At which strain along [1-100] under uniaxial stress does the volume per atom of Ti (P6/mmm) reach 16.43 Å³, within 0.01 Å³? We answer this with PBEsol calculations in Quantum ESPRESSO. The available settings are -1, -0.5, 0, +0.5 and +1 %, and no others can be used for a run.

The first run, at 0 %, gives 16.47 Å³.

The value so far is too high. Since stretching a crystal usually gives it more volume, the next run uses -0.5 %, which gives 16.43 Å³. Since this lies within the tolerance, we stop here.